# Search for a target maximum zone-centre phonon frequency without LO shift among crystals that contain lanthanum

I look among 13 crystals that contain lanthanum for one with a maximum zone-centre phonon frequency without LO shift of 1204.46 cm⁻¹, to within 30.00 cm⁻¹. Each candidate is calculated in turn with MACE-MPA-0 in MACE 0.3.16.

Table of mean nearest-neighbour distance for the candidates, taken from earlier calculations:

| candidate | structure | mean nearest-neighbour distance (Å) |
|---|---|---|
| LaN2 | I4/mmm | 1.6908 |
| La2CrFeO6 | R-3 | 2.0986 |
| LaCd2Ge2 | P-3m1 | 2.8459 |
| Sr2LaZrO6 | Fm-3m | 2.3185 |
| LaTiAl2O6 | R32 | 1.9654 |
| KLaNbBiO6 | F-43m | 2.2343 |
| SrLaNb2O6 | I-42m | 2.1674 |
| LaNbPb2O6 | P4/mmm | 2.2733 |
| LaCN | C2/m | 1.7391 |
| NaLaTi2S6 | P4/mmm | 2.5522 |
| La2Si3N4O3 | P-42_1m | 1.8232 |
| LaTaSn2O6 | C2/m | 2.1015 |
| LaTi2AuO6 | P4/mmm | 2.1091 |

In earlier results for crystals that contain lanthanum, mean nearest-neighbour distances and maximum zone-centre phonon frequencies without LO shift mostly move in opposite directions, a larger mean nearest-neighbour distance with a lower maximum zone-centre phonon frequency without LO shift. That guides which candidate I try. The first crystal I calculate is LaNbPb2O6, with a maximum zone-centre phonon frequency without LO shift of 745.49 cm⁻¹. That is below the target. I move to a smaller mean nearest-neighbour distance and take La2Si3N4O3 (1.8232 Å), which gives 1013.40 cm⁻¹. Since the value is too low, I pick LaN2, whose mean nearest-neighbour distance is smaller at 1.6908 Å. Result: 1201.41 cm⁻¹. This crystal meets the target of 1204.46 cm⁻¹, and the search is over.